The question is which of 12 crystals that contain copper has a mean nearest-neighbour distance of 2.533 Å, within 0.009 Å. The mean nearest-neighbour distance is calculated with PET-OMat-S in UPET, one candidate after the other.

Known mean atomic mass of each candidate:

| candidate | mean atomic mass (u) |
|---|---|
| NiCu3 (P4/mmm) | 62 |
| BeCu2S2 (I4/mmm) | 40 |
| La2CuRuSb4 (P-4m2) | 116 |
| NiCuSn (P3m1) | 80 |
| Al5FeCu4 (C2/m) | 44 |
| TaCu2Ru (P4/mmm) | 102 |
| TiNi3Cu3W (Pmm2) | 75 |
| GdInCuO4 (I4mm) | 57 |
| Ti3Ta2Cu5 (P3m1) | 82 |
| Co3Cu3Sn2 (R-3m) | 76 |
| Mg4CuSe5 (I4/mmm) | 56 |
| Al2CoCu (Pmc2_1) | 44 |

In earlier results for crystals that contain copper, the mean atomic mass and the mean nearest-neighbour distance mostly rise together. A higher mean atomic mass points to a larger mean nearest-neighbour distance. This guides the search.

We start with TaCu2Ru. It gives 2.595 Å. The result is above the target. Next is Ti3Ta2Cu5, whose mean atomic mass is lower, at 82 u. It gives 2.659 Å. The result for Ti3Ta2Cu5 does not follow the rule of thumb. So mean atomic mass does not explain everything. The search continues. Since we are above the target, we move to a lower mean atomic mass and try NiCu3, with a mean atomic mass of 62 u. This gives 2.512 Å. The result is below the target. Next is TiNi3Cu3W, whose mean atomic mass is higher, at 75 u. It gives 2.522 Å. Linear estimate: a mean atomic mass of about 89 u. Nearest remaining candidate: NiCuSn (80 u). Result: 2.529 Å. This crystal is the match. The search took five runs.